This search looks for the biaxial strain in the (100) plane that gives W2Mo2SeS7 (Cm) a density of 6.50 g/cm³, within 0.01 g/cm³. Each run is a calculation with PET-OMat-S+D3(BJ) in UPET 0.3.1. Runs were possible at a fixed set of values, namely 0, +1, +2 and +3 %.

A first run at 0 % returns 6.69 g/cm³. The value stands too high at this point. Because stretching a crystal usually lowers its density, the right move is clear. The search goes to +1 %. There it finds 6.59 g/cm³.

Following a straight line through the last two points leads to about +1.9 %. The nearest setting on offer is +2 %, and it yields 6.50 g/cm³. The value falls within the tolerance. With three runs, the search is complete.